We want to find the strain along [0001] under uniaxial stress at which the volume per atom of Ga2AsP (R3m) comes to 22.54 Å³, to within 0.02 Å³, and use PET-OMat-S calculations in UPET for this purpose. It is worth keeping in mind that the runs are limited to a fixed set of settings, namely 0, +0.8, +1.6 and +2.4 %.

At 0 %, the starting point, the result is 22.30 Å³. Our current result is too low. We know from physics that stretching a crystal usually gives it more volume. This points to +1.6 % as the next setting, and the calculation gives 22.54 Å³. This result is close enough to the target of 22.54 Å³, and the search stops after two runs.